## Searching crystals of space group C2 that contain oxygen for a wanted band gap

Among 9 crystals of space group C2 that contain oxygen, we want one whose band gap is 2.81 eV, within 0.20 eV. The band gap comes from r2SCAN calculations in VASP 6.6.1, one crystal at a time.

Here is the mean nearest-neighbour distance for each candidate, taken from earlier calculations.

```
candidate    mean nearest-neighbour distance (Å)
HfWO5                                       1.90
Li4GeCO6                                    1.64
Li7Mn4CoO12                                 1.95
Zr2HfTiS4O4                                 2.10
MgZn2CdO4                                   1.98
SiO2                                        1.61
Li7Mn4IrO12                                 1.96
Ni4WMo3O16                                  1.87
Li7Mn4RhO12                                 1.96
```

For crystals of space group C2 that contain oxygen, earlier results show that a larger mean nearest-neighbour distance mostly goes with a smaller band gap. We use this to pick the next candidate.

1. We start with Li7Mn4CoO12. Its band gap comes out as 0.63 eV.
2. This falls short. We try HfWO5, with a smaller mean nearest-neighbour distance of 1.90 Å. It gives 2.84 eV.

The search ends here, after two runs. This is the crystal we looked for.